**Search over share of O replaced by S for a target mean nearest-neighbour distance in PbO (Pbcm)**

The search described below seeks the share of O replaced by S at which PbO (Pbcm) has a mean nearest-neighbour distance of 2.333 Å, within 0.020 Å, with every run done with rVV10 in the unnamed code. Runs are available at 0, 25, 50, 75 and 100 % and at no other settings, which means the setting in question can only be one of these.

Starting at 75 %, the calculation gives 2.674 Å. This is too high, and since one run alone does not show which way to go, a second run is made at 100 %, giving 3.014 Å. A straight line through the last two runs reaches the target at about 50 %, so the nearest available setting, 50 %, is taken next and gives 2.506 Å. Drawing a straight line through the two most recent points puts the target at roughly 33 %, and the run at 25 %, the nearest available setting, yields 2.329 Å. That is close enough to 2.333 Å to fall within the tolerance, and no further runs were needed.